**Solution: choosing the biaxial strain in the (001) plane that gives Ni4Si3Ge (Pm) its wanted density**

Problem: at which biaxial strain in the (001) plane does the density of Ni4Si3Ge (Pm) reach 6.54 g/cm³, within 0.01 g/cm³? Calculations with PBEsol in GPAW answer this. Runs can be done only at -2.4, -1.2, 0, +1.2 and +2.4 %.

A first calculation at -2.4 % yields 6.81 g/cm³. The value so far is too high. Since stretching a crystal usually lowers its density, the next setting is -1.2 %, which gives 6.74 g/cm³. Next comes +2.4 %, the available setting nearest to +2.2 %, where a straight line through the last two runs reaches the target. It gives 6.54 g/cm³. That result is close enough to the target of 6.54 g/cm³, and the search stops after three runs.

Each run mentioned above appears in the following table, in the order it was made.

```
strain (%),density (g/cm³)
-2.4,6.81
-1.2,6.74
2.4,6.54
```